Selecting one of the crystals of space group Cm that contain nitrogen by its minimum direct gap

A minimum direct gap of 3.02 eV, within 0.04 eV, is sought among 9 crystals of space group Cm that contain nitrogen. Candidates are calculated one after another with revTPSS in VASP 6.6.1. The geometries come from an earlier relaxation with PBEsol. The mean atomic mass is already available for each candidate. It is shown in the table.

```json
[
  {"candidate": "Sc2Al3GaN6", "mean atomic mass (u)": 27},
  {"candidate": "Ga2AsN", "mean atomic mass (u)": 57},
  {"candidate": "GaIn2B3N6", "mean atomic mass (u)": 35},
  {"candidate": "GaIn2Sb3N6", "mean atomic mass (u)": 62},
  {"candidate": "Al2AsN", "mean atomic mass (u)": 36},
  {"candidate": "Al3GaIn2N6", "mean atomic mass (u)": 39},
  {"candidate": "ScGa2In3N6", "mean atomic mass (u)": 51},
  {"candidate": "Y2Sc3AlN6", "mean atomic mass (u)": 35},
  {"candidate": "Sc2AsN", "mean atomic mass (u)": 45}
]
```

Among crystals of space group Cm that contain nitrogen, a higher mean atomic mass mostly goes with a smaller minimum direct gap, according to earlier results. The search made use of this.

The first calculation, for Ga2AsN, gives 0.48 eV.

The result is too low. The next crystal, Sc2Al3GaN6, has a lower mean atomic mass of 27 u. It yields 3.00 eV.

The crystal meets the condition. The search took two runs.